The aim is to find, among 12 crystals that contain magnesium, one with a bulk modulus of 21.2 GPa, to within 2.0 GPa. Candidates are calculated one after another with PET-OMAD-S, using UPET. The table below collects the mean nearest-neighbour distance for every candidate, as found in earlier calculations.

| candidate | structure | mean nearest-neighbour distance (Å) |
|---|---|---|
| MgPb2SeS2 | P3m1 | 2.8044 |
| Mg2HfGeSe6 | R3 | 2.6019 |
| MgHgSe2 | R3m | 2.5953 |
| MgHgSe2 | P-4m2 | 2.5917 |
| Na2Mg3Te4 | P-43m | 2.8741 |
| Mg2Zn3TeS4 | R3m | 2.3850 |
| K4Mg4Sb3P | I4mm | 3.0011 |
| Mg4AlSb | R-3m | 2.8041 |
| Mg3Cd3Se2S4 | P3m1 | 2.4961 |
| CsMgBi | P4/nmm | 3.2760 |
| MgSnSeS | R3m | 2.7369 |
| Mg6Te3Se2S | Pm | 2.5861 |

Earlier results for crystals that contain magnesium show that those with a larger mean nearest-neighbour distance mostly have a lower bulk modulus. This guides the choice of the next candidate.

We start with MgHgSe2 (R3m). Its bulk modulus comes out as 47.3 GPa. Too high, so a larger mean nearest-neighbour distance is wanted next. K4Mg4Sb3P, with 3.0011 Å, gives 22.5 GPa. This crystal is the one that was looked for, so the search stops here.